The question addressed here is which of 10 crystals that contain yttrium has a density of 6.4 g/cm³, within 0.1 g/cm³. The density is calculated with PBE in SIESTA 5.4.2 for one candidate at a time.

The search can draw on the mean atomic mass, known for every candidate and set out in the table below.

| candidate | mean atomic mass (u) |
|---|---|
| Y5Ni2Bi (I4/mcm) | 96 |
| YAlF6 (P4/mmm) | 29 |
| KYZr2O6 (P4/mmm) | 41 |
| YSc2Ga2N5 (R-3m) | 39 |
| Cs2RbYF6 (Fm-3m) | 55 |
| LiY3Hg2Pd2 (R-3m) | 111 |
| Y2Ga3N5 (I4/mmm) | 46 |
| YAsO4 (I4_1/amd) | 38 |
| YAl2N3 (Immm) | 31 |
| LaYO3 (P2_1/m) | 55 |

For crystals that contain yttrium, earlier results indicate that a higher mean atomic mass mostly comes with a higher density. This relation is used to direct the search.

Starting with YAsO4, the calculation gives a density of 4.6 g/cm³.

With the value too low, the next choice is LaYO3, which has a higher mean atomic mass of 55 u and gives 6.0 g/cm³.

Because the value is below the target, Y5Ni2Bi is tried next, since its mean atomic mass of 96 u is higher. It returns 6.4 g/cm³.

The search therefore ends with this crystal, which matches the target of 6.4 g/cm³ after three runs.